The task is to find, among 13 crystals of space group R-3m, a crystal with a maximum zone-centre phonon frequency without LO shift of 587 cm⁻¹, to within 20 cm⁻¹, calculating one candidate at a time with PBE in VASP. Each candidate's mean nearest-neighbour distance is already known from earlier calculations, and the table below lists them:

| candidate | mean nearest-neighbour distance (Å) |
|---|---|
| Hf3PtS8 | 2.49 |
| K2CaC2O6 | 1.68 |
| KYO2 | 2.44 |
| ScAl2InN4 | 2.14 |
| Sn2TeSe | 3.10 |
| Cs2IF | 3.35 |
| LiAgF2 | 2.06 |
| InCu3O2 | 1.97 |
| Ca2PI | 3.00 |
| SrZrN2 | 2.38 |
| NaRuO2 | 2.17 |
| BaPbF4 | 2.62 |
| Sn2SeS | 2.96 |

For crystals of space group R-3m, earlier results show that the mean nearest-neighbour distance and the maximum zone-centre phonon frequency without LO shift mostly move in opposite directions, with a larger mean nearest-neighbour distance going along with a lower maximum zone-centre phonon frequency without LO shift, and that guides the search. We start with Ca2PI, and its maximum zone-centre phonon frequency without LO shift comes out as 244 cm⁻¹. The value is too low. The next choice is therefore KYO2, which has a smaller mean nearest-neighbour distance of 2.44 Å, and its result is 459 cm⁻¹. The linear estimate from the last two results is a mean nearest-neighbour distance of about 2.11 Å. Of those left, ScAl2InN4 is nearest, with 2.14 Å, and it comes out at 703 cm⁻¹. A straight line through the last two results puts the target at a mean nearest-neighbour distance of about 2.28 Å. Among the candidates left, SrZrN2 comes nearest with 2.38 Å, and it gives 573 cm⁻¹. SrZrN2 comes out at 573 cm⁻¹, which meets the target, and the search ends after four runs.